**Dependence of the effective hole mass of SiC (P6_3mc) on biaxial strain in the (0001) plane**

Calculations with PBE in VASP serve to find the biaxial strain in the (0001) plane that brings the effective hole mass of SiC (P6_3mc) to 0.71 mₑ, to within 0.01 mₑ. Calculations are available only at -0.8, 0, +0.8 and +1.6 %, so the answer must be chosen from these settings.

Starting at 0 % gives 0.62 mₑ. The value is too low so far, and the direction of change is not yet known, so -0.8 % is tried next. The result is 0.71 mₑ. The result is within the tolerance, which ends the search after two runs.